The effective electron mass across crystals that contain nitrogen and the search for a target value

The task is to find, among 8 crystals that contain nitrogen, a crystal whose effective electron mass is 0.245 mₑ, within 0.007 mₑ. Each candidate is calculated in turn with revPBE+D3(BJ) as implemented in CP2K.

Values of the band gap are already available for all candidates from earlier calculations and are summarized in the following table.

| candidate | band gap (eV) |
|---|---|
| ZnSiN2 (P3m1) | 0.9 |
| Ge2N2O (Cmc2_1) | 2.8 |
| Si2N2O (Cmc2_1) | 5.5 |
| Zn3N2O8 (P2_1/c) | 3.0 |
| Ga4InN5 (I-4m2) | 1.0 |
| Ca4SbBr2N (I-4m2) | 1.7 |
| GaAlN2 (R3m) | 2.8 |
| Si2PbN4 (Cc) | 1.0 |

Earlier results for crystals that contain nitrogen show a tendency for the effective electron mass to be larger when the band gap is larger. This is used to guide the selection. The search begins with Si2PbN4. Its effective electron mass is 0.263 mₑ. With the result above the target, we continue with ZnSiN2, whose band gap is smaller at 0.9 eV. It gives 0.251 mₑ. No further crystals need to be examined, since this one meets the target within the tolerance.